The question is which of 11 crystals of the Cu3Au type has a Fermi velocity of 9.09 ×10⁵ m/s, within 0.20 ×10⁵ m/s. The Fermi velocity is calculated for one candidate at a time with LDA in CP2K.

Values of the mean nearest-neighbour distance from earlier calculations are available for all candidates and are collected below.

```
candidate  mean nearest-neighbour distance (Å)
Zr3Al                                   3.0324
CaTl3                                   3.3331
YAl3                                    2.9527
YIn3                                    3.1906
Ti3Ag                                   2.8254
AlNi3                                   2.4579
LaSn3                                   3.3305
TiAl3                                   2.7563
ZnNi3                                   2.4642
Ni3Sb                                   2.5854
Ti3Hg                                   2.8557
```

For crystals of the Cu3Au type, the Fermi velocity is mostly higher where the mean nearest-neighbour distance is larger, according to earlier results. This relation informs the selection.

1. The first crystal taken up is YIn3, and its Fermi velocity is found to be 7.29 ×10⁵ m/s.
2. Since the value falls short of the target, the next candidate should have a larger mean nearest-neighbour distance. The calculation for CaTl3, whose mean nearest-neighbour distance is 3.3331 Å, gives 9.17 ×10⁵ m/s.

With this result inside the tolerance, the search identifies this crystal as the one sought.